We look for the biaxial strain in the (001) plane at which the mean nearest-neighbour distance of TiTaRu2 (P4/mmm) reaches 2.667 Å within 0.001 Å, and answer this with PBEsol calculations in VASP 6.6.1. Only the settings -1, -0.5, 0, +0.5 and +1 % are open to calculation.

At 0 %, the first run yields 2.660 Å.
So far the result is too low, and stretching a crystal usually moves its atoms apart. The search therefore continues with +0.5 % and obtains 2.664 Å.
A straight line through the two latest results crosses the target near +0.87 %. We therefore calculate at +1 %, the nearest setting, and get 2.667 Å.
The value falls within the tolerance, and the search concludes here.

The runs described so far appear in the following table in the order of their completion.

| strain (%) | mean nearest-neighbour distance (Å) |
|---|---|
| 0 | 2.660 |
| 0.5 | 2.664 |
| 1 | 2.667 |